### Search among crystals that contain lanthanum for a given density

Among 11 crystals that contain lanthanum, one with a density of 6.21 g/cm³, within 0.06 g/cm³, was sought by calculating candidates in sequence with VASP 6.6.1 and revTPSS.

For all candidates the mean atomic mass is known beforehand, as shown here.

| candidate | structure | mean atomic mass (u) |
|---|---|---|
| NaLaS2 | R-3m | 56.51 |
| LaSn3 | Cu3Au type | 123.76 |
| LaN | rock salt | 76.46 |
| LaYAl2O6 | I-42m | 37.78 |
| LaAl2BiO6 | P-3m1 | 49.78 |
| LaFeO3 | R3m | 48.55 |
| LaScO3 | R-3c | 46.37 |
| LaScAl2O6 | I-42m | 33.38 |
| La2Sb | I4/mmm | 133.19 |
| LaYSb2 | P4/mmm | 117.83 |
| La2Sn2O7 | Fd-3m | 57.02 |

Earlier results show a tendency among crystals that contain lanthanum: a higher mean atomic mass mostly goes with a higher density. This served as a guide for the choice.

1. A first calculation for LaSn3 gave 7.77 g/cm³.
2. The value was too high. LaN has a lower mean atomic mass (76.46 u) and gave 6.85 g/cm³.
3. A straight line through the last two results put the target at a mean atomic mass of about 43.56 u. Of the remaining candidates, LaScO3 came nearest (46.37 u) and gave 5.75 g/cm³.
4. From the last two results, a linear estimate pointed to a mean atomic mass of about 58.95 u. Among the remaining candidates, La2Sn2O7 was closest, with 57.02 u, and its result was 6.70 g/cm³.
5. I estimated the required mean atomic mass at about 51.53 u with a straight line through the last two points. LaAl2BiO6, at 49.78 u, was the closest match left and gave 6.21 g/cm³.

Its value matches the target of 6.21 g/cm³ within the tolerance, so this is the crystal I was looking for.